## Which of the crystals that contain titanium has the wanted density of states near the Fermi level

Goal: among 14 crystals that contain titanium, one with a density of states near the Fermi level of 0.812 states/eV per atom, within 0.030 states/eV per atom. The density of states near the Fermi level is calculated per candidate with r2SCAN in the unnamed code. The table below lists the volume per atom of each candidate from earlier calculations.

| candidate | structure | volume per atom (Å³) |
|---|---|---|
| Sr2Ti2Sb2OF2 | I4/mmm | 19.661 |
| Ba2TiTaO6 | Fm-3m | 13.285 |
| Ti2NbC2N | I4mm | 10.345 |
| TiNi | Cmcm | 13.518 |
| Sr2TiNbO6 | I4/m | 12.512 |
| TiAl6Ru3 | Amm2 | 14.083 |
| TiAgIrRu | P3m1 | 15.209 |
| TiTaNbC3 | P3m1 | 10.854 |
| La2Ti3AuSi4 | P-4m2 | 19.723 |
| TiCu2Mo | P-6m2 | 13.948 |
| LaTiPt2 | Heusler | 20.520 |
| HfTiMo2Si4 | C2/m | 15.304 |
| TiZn3 | Cu3Au type | 14.582 |
| Sr2TiMoO6 | Fm-3m | 12.226 |

The search is guided by earlier results for crystals that contain titanium: where the volume per atom is larger, the density of states near the Fermi level is mostly higher too.

The search begins with TiNi, which gives 0.480 states/eV per atom. The value is too low. HfTiMo2Si4, with a larger volume per atom of 15.304 Å³, comes next and gives 0.230 states/eV per atom. The rule of thumb fails for HfTiMo2Si4, whose result moved away from the target. Since the volume per atom is not the only factor, we keep searching. We need a higher value and therefore a larger volume per atom. The next candidate, LaTiPt2 (20.520 Å³), yields 0.988 states/eV per atom. A straight line through the last two results puts the target at a volume per atom of about 19.309 Å³. Of those left, Sr2Ti2Sb2OF2 comes nearest (19.661 Å³), and it gives 0.391 states/eV per atom. The last two results, joined by a straight line, point to a volume per atom near 20.267 Å³. Running La2Ti3AuSi4, whose volume per atom of 19.723 Å³ is the nearest among those left, gives 0.814 states/eV per atom. This crystal is the one that was looked for, and the search ends.